Finding the biaxial strain in the (0001) plane that gives Zn6Te2SeS3 (P3m1) the wanted volume per atom

At which biaxial strain in the (0001) plane does the volume per atom of Zn6Te2SeS3 (P3m1) reach 23.56 Å³, within 0.04 Å³? We answer this with calculations using Stillinger-Weber in LAMMPS. We can only run the calculations at the following settings: -1.6, -0.8, 0, +0.8 and +1.6 %. Values in between are not available.

Our first run is at 0 %. It gives 23.38 Å³.

So far the value is too low. Here some physics helps: stretching a crystal usually gives it more volume. Following that, we try +0.8 % and get 23.57 Å³.

This falls within the tolerance, so the search is finished.